The pressure is adjusted until the lattice parameter b of As2H2C9S2Cl2 (P-1) lies within 0.03 Å of 8.46 Å. Each run uses r2SCAN+D3(BJ)-ATM as implemented in the unnamed plane-wave code. Each calculation must use one of the settings 0, 0.5, 1 and 2 GPa. Settings outside this list are not available.

The search begins at 0 GPa, which gives 8.63 Å. It is known that pressure usually shortens the lattice parameters. With the current value too high, this fixes the side on which the next setting lies. The run at 0.5 GPa gave 8.47 Å. The target was 8.46 Å, and this result lies within the tolerance. The search therefore ends.